Which of 15 crystals of space group Cm that contain tellurium reaches a Debye temperature of 163.2 K, within 5.0 K? To answer this, the Debye temperature is computed with Stillinger-Weber in LAMMPS for one candidate at a time. Each candidate's mean atomic mass is already known and serves as a guide. The values are listed below.

```
candidate	mean atomic mass (u)
Zn3HgTe3Se	107
Zn2CdHg3Te6	134
Zn4TeSe2S	72
Cd6Te4SeS	108
ZnCd3Te2SeS	96
Cd4TeSe2S	96
Cd3Hg2Te4S	128
Cd6TeSe5	100
Zn2CdTe2S	88
Hg4TeSe2S	140
Zn3CdTeSe2S	78
ZnCd2Hg3Te3Se3	126
Zn2Cd3Te2Se2S	91
Cd4TeSeS2	90
Zn5HgTe5S	100
```

Among crystals of space group Cm that contain tellurium, earlier results show that those with a higher mean atomic mass mostly have a lower Debye temperature. This guides the choice of the next candidate.

Starting the search, Zn4TeSe2S is calculated first and gives 297.7 K.

Since the result lies above the target, a crystal with a higher mean atomic mass is taken next: Zn2CdHg3Te6, at 134 u, which gives 165.6 K.

The result matches the target of 163.2 K within the tolerance, so the search stops with this crystal.